Screening of crystals that contain iodine by maximum zone-centre phonon frequency without LO shift

Among 8 crystals that contain iodine, a crystal with a maximum zone-centre phonon frequency without LO shift of 162.69 cm⁻¹ is sought, within a tolerance of 6.00 cm⁻¹. Each candidate is calculated in turn, with LDA in the unnamed code. Earlier calculations provide the mean nearest-neighbour distance for every candidate, as given in the following table.

```
candidate  structure  mean nearest-neighbour distance (Å)
La2I3F3         Amm2                               2.6479
La2I3Br3        Amm2                               3.0675
Cs2TiI5Br       I4mm                               2.9162
Cs2GeI5Br       I4mm                               2.9341
Pb4ICl7           Pm                               2.8753
NaIO4         I4_1/a                               1.8894
ZrPI            P3m1                               2.6671
Hg2AsI           R3m                               2.6395
```

In earlier work on crystals that contain iodine, crystals with a larger mean nearest-neighbour distance have mostly shown a lower maximum zone-centre phonon frequency without LO shift. The next candidate is chosen with this in mind.

The first calculation, for Pb4ICl7, yielded 216.43 cm⁻¹. The value lies above the target. The next calculation was for Cs2GeI5Br, which has a larger mean nearest-neighbour distance (2.9341 Å), and the result was 185.12 cm⁻¹. Too high. Following the rule of thumb, La2I3Br3 was chosen next for its larger mean nearest-neighbour distance of 3.0675 Å, and it gave 161.36 cm⁻¹. The result matches the target of 162.69 cm⁻¹, so this is the crystal that was looked for. The search took three runs.